## Target volume per atom for KNaH2S2 (Pm): search over share of S replaced by Se

For KNaH2S2 (Pm), the share of S replaced by Se giving a volume per atom of 19.5 Å³ within 0.1 Å³ is located by calculations with PET-OMat-S+D3(BJ) in UPET 0.3.1. Runs can be performed at 0, 25, 75 and 100 %, and at no other setting.

Starting at 25 %, the calculation returns 20.0 Å³.

The value is too high. One run does not indicate the direction, so a second run follows at 0 %, giving 19.5 Å³.

This is within the tolerance, and the search was stopped after two runs.